# Identifying a crystal with a given formation energy among crystals that contain barium

Which of 9 crystals that contain barium has a formation energy of −2.95 eV/atom (tolerance 0.10 eV/atom)? Candidates are evaluated sequentially with MACE-MPA-0 in MACE.

For each candidate, the volume per atom is available from earlier calculations and is given in the table below.

| candidate | volume per atom (Å³) |
|---|---|
| BaCaTi2O6 (Fm-3m) | 12.46 |
| Ba3Ca3Hg4 (Amm2) | 36.97 |
| BaNb2O6 (P-31m) | 16.35 |
| Ba2AlSbO6 (P4/mmm) | 13.37 |
| Ba2SiGeO6 (P2_1) | 17.31 |
| BaMg2 (P6_3/mmc) | 33.71 |
| Ba4BiP (Cmcm) | 40.82 |
| Ba2TaNbO6 (P4/mmm) | 14.23 |
| BaSrGe2O6 (Fm-3m) | 12.04 |

Earlier results for crystals that contain barium show that a larger volume per atom mostly accompanies a higher formation energy. This trend guides the choice of candidates.

The first candidate, Ba3Ca3Hg4, gives a formation energy of −0.43 eV/atom. The next candidate, BaCaTi2O6, has a smaller volume per atom of 12.46 Å³, chosen because the last result was too high. Its result is −3.21 eV/atom. Assuming a straight line through the last two results, the target lies at a volume per atom of about 14.75 Å³. Ba2TaNbO6 (14.23 Å³) is closest and yields −2.96 eV/atom. This is the crystal that was sought, and the search ends.